The question is which of 10 crystals of space group Pm that contain nitrogen has a band gap of 2.8 eV, within 0.1 eV. The band gap was calculated for one candidate at a time, with WC in GPAW. The crystal structures had been relaxed with PBEsol before these calculations. Each candidate's mean atomic mass, which was available beforehand, is given below.

```
candidate,mean atomic mass (u)
Si4GeSnN8,29.70
ScZnAlSnN4,39.01
Si3Ge3N8,29.59
AlGaIn2N4,47.80
Al2Ga2PN3,33.30
ScAl2GaN4,28.08
Al2GaInN4,36.82
Sc4AlInN6,33.81
Sc2ZnSnN4,41.25
Hf3Ti2MoN6,67.60
```

Among crystals of space group Pm that contain nitrogen, a higher mean atomic mass has generally gone together with a smaller band gap in earlier results. The selection here is guided accordingly.

1. Starting with Si3Ge3N8, the result is 3.3 eV.
2. That is too high, so the next candidate should have a higher mean atomic mass: Sc4AlInN6, at 33.81 u. It gave 0.8 eV.
3. Draw a straight line through the last two points. It reaches the target at a mean atomic mass of roughly 30.43 u. Si4GeSnN8, at 29.70 u, is the closest match left. It gives 2.8 eV.

This is the crystal in question, and the search ends after three runs.